Looking through crystals of two elements for a set value of maximum zone-centre phonon frequency without LO shift

This search goes through 11 crystals of two elements one at a time, calculating the maximum zone-centre phonon frequency without LO shift with r2SCAN+D4 in the unnamed plane-wave code, until one reaches 481 cm⁻¹ within 30 cm⁻¹.

Values of volume per atom already calculated for the candidates:

| candidate | volume per atom (Å³) |
|---|---|
| CaBr2 (Pnnm) | 32.45 |
| CaF2 (fluorite) | 13.33 |
| GaS (Pnnm) | 22.11 |
| GaSe (R3m) | 24.65 |
| BN (wurtzite) | 5.86 |
| SiSe2 (C222_1) | 28.03 |
| CdS (zinc blende) | 25.10 |
| SiC (wurtzite) | 10.27 |
| Sb2Te3 (R-3m) | 33.07 |
| B2Te5 (I4/m) | 26.63 |
| Si3N4 (Fd-3m) | 8.19 |

The choice is steered by earlier results for crystals of two elements, in which volume per atom and maximum zone-centre phonon frequency without LO shift mostly move in opposite directions, a larger volume per atom going with a lower maximum zone-centre phonon frequency without LO shift. The calculation for B2Te5, the first candidate, gives 637 cm⁻¹. That is too high, so a crystal with a larger volume per atom is next: CaBr2, whose volume per atom is 32.45 Å³. It gives 214 cm⁻¹. Linear estimate from the last two results: a volume per atom of about 28.78 Å³. The closest remaining candidate is SiSe2, at 28.03 Å³, which gives 463 cm⁻¹. That matches the target of 481 cm⁻¹. Search closed after three runs.